# Which of the films that contain zinc has the wanted ionisation energy

This search goes through 12 films that contain zinc to find one whose ionisation energy is 5.406 eV, within 0.060 eV. Candidates are run one at a time with PBE in CP2K.

The table below lists the band gap of every candidate, as known from earlier calculations.

| candidate | crystal structure | film | band gap (eV) |
|---|---|---|---|
| Na2ZnGeO4(010) | C2/m | 7.6 Å | 1.23 |
| Mg2ZnSi3N6(010) | Cm | 9.2 Å | 1.44 |
| ZnCdHgTe3(010) | Imm2 | 9.2 Å | 1.25 |
| Zn2Cd2HgS5(11-20) | R3m | 4.1 Å | 2.10 |
| LiZnN(110) | half-Heusler | 5.2 Å | 0.68 |
| ZnHgSe2(10-10) | P6_3mc | 7.3 Å | 0.81 |
| Mg3Zn2O5(001) | Immm | 15.1 Å | 1.24 |
| BaZn2As2(101) | – | 12 Å, As at the surface | 0.39 |
| ZnCdTe2(11-20) | R3m | 9.0 Å | 1.55 |
| ZnS(11-20) | P6_3mc | 5.8 Å | 2.64 |
| Zn2TeSe(11-20) | R3m | 6.3 Å | 1.83 |
| ZnSe(110) | zinc blende | 4.1 Å | 2.42 |

Among films that contain zinc, a larger band gap has mostly gone with a higher ionisation energy in earlier results, and the search uses this to choose the next candidate. The first candidate is ZnCdTe2(11-20), and its ionisation energy comes out as 5.250 eV. That is too low, so the next candidate has a larger band gap: Zn2Cd2HgS5(11-20), with 2.10 eV. It gives 5.922 eV. A linear estimate based on the last two results points to a band gap of about 1.68 eV. The nearest candidate still available is Zn2TeSe(11-20), with 1.83 eV. It gives 5.394 eV. That settles it after three runs: this crystal is the one we were looking for.